An electron affinity of 1.7 eV, within 0.1 eV, is looked for among 9 films with (110) faces. Candidates are calculated singly with PBE in VASP 6.6.1. For reference, band gap is listed below for all candidates, taken from calculations made earlier.

```
candidate       crystal structure                     film  band gap (eV)
Li2O(110)            antifluorite                    4.9 Å            3.0
Y2Si2O7(110)                    –   11 Å, O at the surface            4.2
V2Mn2O7(110)                 C2/m                   10.2 Å            0.8
HgTe(110)             zinc blende                   11.8 Å            0.3
KNa2TlH4(110)                   –  10 Å, Tl at the surface            1.9
TlI(110)                rock salt                   12.6 Å            2.1
Mg2ZnCdO4(110)               P4mm                    8.9 Å            1.1
SnPb2S3(110)               I4/mmm                    8.9 Å            0.7
GaSb(110)             zinc blende                   11.0 Å            0.4
```

The candidates were chosen with the help of a trend seen in earlier results for films with (110) faces: where the band gap is larger, the electron affinity is mostly smaller.

The search is started with HgTe(110). Its electron affinity is found to be 4.6 eV. Too high a value is found, so the search moves to a larger band gap. For Li2O(110), with 3.0 eV, 1.7 eV is obtained. Since the result lies within the tolerance of the target, the search among the crystals is ended here, after two runs.